Crystals that contain zinc screened for a given band gap

This search went through 14 crystals that contain zinc to find one with a band gap of 2.4 eV, within 0.1 eV, with the band gap obtained for each candidate in turn from AM05 calculations in SIESTA. The known mean atomic mass of each candidate is given below.

```
candidate	structure	mean atomic mass (u)
Zn2GeO4	I-42m	38.2
Zn3AsP	Cmme	60.4
Sr3ZnO4	Cmmm	49.0
MgZn2O3	I-4m2	33.8
Ti2ZnSi	Pmmm	47.3
ZnCdSeS	R3m	72.2
Mg3ZnGe2O8	R-3m	29.4
Zn4SO3	Pm-3m	42.7
TiZn	WC type	56.6
V2ZnCdO7	C2	35.6
ZnCd3S4	Cmmm	66.4
Y2Zn17	R-3m	67.9
MnZnSe2	P3m1	69.6
Ca3ZnF8	Cmmm	28.1
```

Previous results for crystals that contain zinc pointed to a smaller band gap in those with a higher mean atomic mass, and this served as the guide for the search. We started with ZnCd3S4, which gave 0.2 eV. That was too low, so a crystal with a lower mean atomic mass came next: Ti2ZnSi, whose mean atomic mass was 47.3 u. It gave 0.0 eV. Ti2ZnSi did not follow the rule of thumb, and its result ended further from the target. The mean atomic mass therefore did not fully decide the outcome, and we carried on. With the result too low, we chose Ca3ZnF8, whose mean atomic mass of 28.1 u was lower. Its calculation gave 5.4 eV. From the last two results, a linear estimate pointed to a mean atomic mass of about 38.8 u. Among the remaining candidates, Zn2GeO4 was closest, with 38.2 u, and its result was 2.1 eV. A linear estimate based on the last two results gave a mean atomic mass of about 37.3 u. V2ZnCdO7, with 35.6 u, came nearest of the candidates left and gave 2.4 eV. This was the crystal in question, found after five runs.